I search 14 sheets that contain zirconium for a band gap of 1.531 eV, allowing 0.050 eV. One candidate at a time, I compute the band gap with PBEsol in VASP. I start from the mean nearest-neighbour distances found in earlier calculations, listed here for each candidate.

| candidate | mean nearest-neighbour distance (Å) |
|---|---|
| ZrNbSnSe6 | 2.621 |
| Zr3VS8 | 2.452 |
| ZrHfTiSnS8 | 2.481 |
| ZrHf3Se8 | 2.656 |
| ZrF2 | 2.239 |
| ZrSnN2Cl2 | 2.304 |
| Zr3PtSe8 | 2.595 |
| ZrHfTaS6 | 2.486 |
| ZrSn3S8 | 2.557 |
| Zr2Hf2Te5Se3 | 2.741 |
| ZrTe5 | 2.882 |
| ZrPtSnSe6 | 2.561 |
| ZrSn2Se3S3 | 2.606 |
| Zr2Hf2TeSe3S4 | 2.582 |

In earlier results for sheets that contain zirconium, the band gap is mostly smaller when the mean nearest-neighbour distance is larger. This tells me which candidate to try.

My first choice is ZrSnN2Cl2, which gives 1.340 eV. The value is too low, so the next candidate is ZrF2, with a smaller mean nearest-neighbour distance of 2.239 Å. It yields 1.559 eV. With this I have found the crystal for the target of 1.531 eV after two runs.